Choosing from crystals of space group I-4 on the basis of Debye temperature

Among 8 crystals of space group I-4, one is sought whose Debye temperature lies within 10.0 K of 376.8 K. The Debye temperature is obtained candidate by candidate from PBE calculations in VASP.

Values of the volume per atom from earlier calculations are given for each candidate in the table below.

<table>
<tr><th>candidate</th><th>volume per atom (Å³)</th></tr>
<tr><td>MgZnCd2Te4</td><td>33.997</td></tr>
<tr><td>MgZnCd2S4</td><td>23.701</td></tr>
<tr><td>AlPO4</td><td>16.127</td></tr>
<tr><td>LiCdPO4</td><td>13.769</td></tr>
<tr><td>Mg2SiSnP4</td><td>23.293</td></tr>
<tr><td>Zn2SiGeP4</td><td>19.912</td></tr>
<tr><td>Al5AsP4</td><td>21.357</td></tr>
<tr><td>MgZnCd2Se4</td><td>27.389</td></tr>
</table>

In earlier results for crystals of space group I-4, those with a larger volume per atom have mostly shown a lower Debye temperature. The search makes use of this.

For Al5AsP4, the first candidate, the Debye temperature comes out at 500.1 K.

With the result above the target, MgZnCd2Se4 follows, having a volume per atom of 27.389 Å³, which is larger. Its result is 212.9 K.

Linear estimation from the last two results points to a volume per atom near 23.947 Å³. MgZnCd2S4, whose volume per atom is 23.701 Å³, is the closest left, and it gives 271.1 K.

With the result below the target, Mg2SiSnP4 follows, having a volume per atom of 23.293 Å³, which is smaller. Its result is 380.8 K.

With the target of 376.8 K met within the tolerance, the search ends here, after four runs, with this crystal.